## The share of Ta replaced by Nb needed for a given Young's modulus of TaC (rock salt)

For TaC (rock salt), the task is to find the share of Ta replaced by Nb at which the Young's modulus comes to 400.9 GPa, give or take 3.0 GPa. The runs were done with PET-OMAD-S in UPET. One thing to be aware of is that the setting cannot be varied freely. Runs are possible at 0, 25, 50, 75 and 100 % and at no other values.

At 75 %, the starting point, the result is 354.8 GPa. The value is too low, but a single run cannot show which way the setting should change. A second run at 50 % gives 366.7 GPa.

That step went the right way but not far enough, so the next run is at 25 %, further on. It gives 383.1 GPa. Moving in the same direction was correct but did not go far enough. At 0 %, further along, the value is 400.9 GPa. So 0 % does it, with 400.9 GPa against a target of 400.9 GPa. In total the search needed four runs.

The table below collects all of these runs, in the sequence in which they were carried out.

| share replaced (%) | Young's modulus (GPa) |
|---|---|
| 75 | 354.8 |
| 50 | 366.7 |
| 25 | 383.1 |
| 0 | 400.9 |